Searching crystals that contain aluminium for a chosen effective electron mass

To find which of 8 crystals that contain aluminium reached an effective electron mass of 0.09 mₑ, within 0.02 mₑ, candidates were calculated singly with RPBE in SIESTA 5.4.2. The minimum direct gap of the candidates had been calculated before, and the values appear in the table below.

\begin{tabular}{lrr}
\hline
candidate & structure & minimum direct gap (eV) \\
\hline
ScAlGaN3 & Imm2 & 2.02 \\
ZnAl4CdO8 & F-43m & 3.11 \\
AlInAs2 & R3m & 0.31 \\
Al3SbAs2 & P3m1 & 0.65 \\
YAlGaN3 & Imm2 & 1.24 \\
Al3Sb2As & Imm2 & 1.06 \\
ScAlO3 & R3c & 4.73 \\
Al6InSb7 & R3m & 0.66 \\
\hline
\end{tabular}

Previous calculations on crystals that contain aluminium had shown a tendency for the effective electron mass to be larger when the minimum direct gap was larger. That tendency guided which candidate came next. The first candidate was ZnAl4CdO8, with an effective electron mass of 0.31 mₑ. Since the value was above the target, ScAlGaN3 was tried next, with a smaller minimum direct gap of 2.02 eV. The result was 0.51 mₑ. ScAlGaN3 went against the rule of thumb and moved the result away from the target. Other factors besides the minimum direct gap were at work, and the search continued. Since the value was above the target, YAlGaN3 was tried next, with a smaller minimum direct gap of 1.24 eV. The result was 0.17 mₑ. A linear estimate from the last two results pointed to a minimum direct gap of roughly 1.06 eV. The closest candidate left was Al3Sb2As (1.06 eV), which gave 0.09 mₑ. This was the crystal in question, since its value lay within the tolerance of the target.